**Finding the thickness of a film with (10-10) faces that gives AlP (wurtzite) a chosen mean nearest-neighbour distance**

At what thickness of a film with (10-10) faces does AlP (wurtzite) reach a mean nearest-neighbour distance of 2.3148 Å, to within 0.0020 Å? Calculations with r2SCAN in VASP answer this. The runs are restricted to 6.7, 10, 13.4 and 16.7 Å. No other settings can be used.

A first calculation at 13.4 Å yields 2.3280 Å. This is above the target. With only one point, the direction is not yet clear, so we try 6.7 Å next, which gives 2.2939 Å. Between 6.7 Å and 13.4 Å the result crosses the target, so we run at 10 Å, which sits between the two. This yields 2.3152 Å. The target is reached at 10 Å, with a value of 2.3152 Å. The search took three runs.